# A search among crystals that contain gallium for a given longitudinal speed of sound

Among 12 crystals that contain gallium, a crystal with a longitudinal speed of sound of 7.021 km/s, within 0.100 km/s, is sought. Each candidate is calculated in turn with PET-OMat-S using UPET. The table lists the volume per atom of the candidates, as obtained in earlier calculations.

| candidate | volume per atom (Å³) |
|---|---|
| AlGa2PN2 (P3m1) | 14.3 |
| Sc4GaInN6 (Cm) | 13.5 |
| GaCuHg2Te4 (I-4) | 32.2 |
| Ga2In2SbAs3 (R3m) | 28.3 |
| GaBN2 (P3m1) | 8.8 |
| AlGaInSb3 (Imm2) | 32.2 |
| Al2GaP2N (Cm) | 16.9 |
| Ga3In4N7 (R3m) | 14.2 |
| Ga2InSbAs2 (P3m1) | 27.9 |
| MgMn6Ga3As3 (P-6m2) | 14.3 |
| AlGaFe4O8 (F-43m) | 10.6 |
| GaIn2BSb4 (R3m) | 30.2 |

In earlier results for crystals that contain gallium, the longitudinal speed of sound is mostly lower when the volume per atom is larger. This relation is used to select the next candidate. The calculation for GaCuHg2Te4, chosen first, gives a longitudinal speed of sound of 3.065 km/s. The value lies below the target, so Sc4GaInN6, whose volume per atom is smaller at 13.5 Å³, is calculated next. It gives 6.981 km/s. The search ends here, since this crystal meets the target within the tolerance.